## The Fermi velocity of CdGeAsP (R3m) as a function of strain along [0001] under uniaxial stress

The aim is to find, by calculation with PBEsol in VASP, the strain along [0001] under uniaxial stress for which the Fermi velocity of CdGeAsP (R3m) equals 3.895 ×10⁵ m/s within 0.005 ×10⁵ m/s. Calculations are available at -3, -2, -1 and 0 % and at no other settings.

At 0 %, the starting point, the result is 3.955 ×10⁵ m/s.

Too high a value from the first run, made at the end of the available range, leaves only one direction open. The next run therefore uses -2 % and gives 3.898 ×10⁵ m/s.

Here the result agrees with the target of 3.895 ×10⁵ m/s to within the tolerance, and the search closes after two runs.